## Which biaxial strain in the (001) plane puts the density of states near the Fermi level of NiPtGe2 (Pmc2_1) where we want it

To find the biaxial strain in the (001) plane that brings the density of states near the Fermi level of NiPtGe2 (Pmc2_1) to 0.37 states/eV per atom (within 0.01 states/eV per atom), I ran a series of PBEsol calculations with CP2K 2026.2. Only the following settings are available for the runs: 0, +1.2, +2.4 and +3.6 %.

I started at +1.2 %, which gives 0.29 states/eV per atom. Too low, but a single run doesn't show the trend. A second run at 0 % gives 0.27 states/eV per atom. The result moved away from the target, so I went the other way, to +2.4 %, which gives 0.33 states/eV per atom. A straight line through the last two runs reaches the target at about +4.0 %. The nearest available setting is +3.6 %, which gives 0.37 states/eV per atom. That meets the target within the tolerance, and the search ends here.